The c-axis Drude plasma energy of Al3Cu2 (P-3m1) should come to 5.897 eV, within 0.020 eV. The question is which biaxial strain in the (0001) plane achieves this, and PBEsol calculations in GPAW settle it. Runs were possible at a fixed set of values, namely -2, -1, 0, +1 and +2 %.

We start at 0 %. The result is 5.814 eV. Too low, then. One point alone does not reveal the direction, so the next run is at +2 %. It returns 5.595 eV. By a linear estimate, the target lies near -0.8 %. The next run uses the closest setting, -1 %. It returns 5.890 eV. This result is close enough to the target of 5.897 eV. The search is over after three runs.